This entry searches 11 crystals of four elements for a band gap of 2.313 eV, allowing a deviation of 0.100 eV. Each candidate is calculated separately with PBE in GPAW 26.7.0. All structures used here were first relaxed with PBEsol. The mean atomic mass is already known for each candidate and is listed below:

| candidate | mean atomic mass (u) |
|---|---|
| NbMoBr2N2 (P-6m2) | 62.78 |
| PdPtSiGe (Pm) | 100.55 |
| ScAgPt3O8 (R3m) | 66.62 |
| LuAl2GaO6 (Cm) | 39.47 |
| Ba2TiRuO6 (P4/mmm) | 51.96 |
| Zn3Be2CdTe6 (P1) | 91.01 |
| Zr2SiGeO8 (I-4) | 34.26 |
| Zn4SiGeO8 (P3m1) | 35.02 |
| HfTiMo2Si4 (Pm) | 66.32 |
| Lu2GaInO6 (P-6m2) | 63.05 |
| ZrHfNi4Si4 (Cmmm) | 61.68 |

Within crystals of four elements, earlier calculations show that a smaller band gap mostly accompanies a higher mean atomic mass. Candidates are chosen with this in mind.

The first calculation concerns Zr2SiGeO8, and the result is 3.977 eV. The value lies above the target. The search therefore turns to ZrHfNi4Si4, whose mean atomic mass of 61.68 u is higher, and obtains 0.000 eV. On a linear estimate from the two most recent results, the target corresponds to a mean atomic mass near 45.73 u. The closest remaining candidate is Ba2TiRuO6, at 51.96 u. Its result is 0.000 eV. A lower mean atomic mass is called for, as the last value was too low. For Zn4SiGeO8, with a mean atomic mass of 35.02 u, the calculation gives 2.009 eV. The search ends without a match. From the results so far and the rule that guided the search, the wanted crystal should have a mean atomic mass between 34.26 u and 35.02 u. None of the untried candidates falls in that range. The closest result was that of Zn4SiGeO8, at 2.009 eV.